Which of 14 crystals that contain zirconium has a density of 5.465 g/cm³, within 0.200 g/cm³? To find out, the density is calculated with RPBE in SIESTA 5.4.2 for one candidate at a time. The following table gives the mean atomic mass, known already, for all candidates.

```
candidate	structure	mean atomic mass (u)
LiYZrHfO6	I-4	46.2
ZrTa3Si4	Pm	93.3
LiLaZrHfO6	I-4	51.2
LiScZrHfO6	I-4	41.8
BaSrZr2O6	Amm2	50.3
Sr2ZrTiO6	Pmm2	41.0
ZrSiO4	F-43m	30.6
ZrTiN2	P4/mmm	41.8
ZrWGe	Ima2	115.9
ZrTi7N4	Amm2	40.2
Ba2ZrTiO6	Amm2	51.0
Zr2AgPt	P4/mmm	121.3
Zr4Cu3Ir	P4/mmm	93.5
PbZrO3	cubic perovskite	69.3
```

Earlier results for crystals that contain zirconium show that those with a higher mean atomic mass mostly have a higher density. This trend guides the choice of candidates.

1. The search starts with Zr2AgPt. Its density is 10.075 g/cm³.
2. Being too high, the value points to a lower mean atomic mass. Accordingly, PbZrO3 (69.3 u) is calculated next, giving 7.691 g/cm³.
3. The result lies above the target. The next candidate therefore has a lower mean atomic mass, namely Sr2ZrTiO6 at 41.0 u, and gives 4.853 g/cm³.
4. A linear estimate from the two latest results places the target near a mean atomic mass of 47.1 u. Among the remaining candidates, LiYZrHfO6 (46.2 u) is closest, and its result is 5.770 g/cm³.
5. Since the value exceeds the target, the search moves to LiScZrHfO6, whose mean atomic mass of 41.8 u is lower. Its result is 5.401 g/cm³.

Since this falls within the tolerance, the search is complete and this crystal is the answer.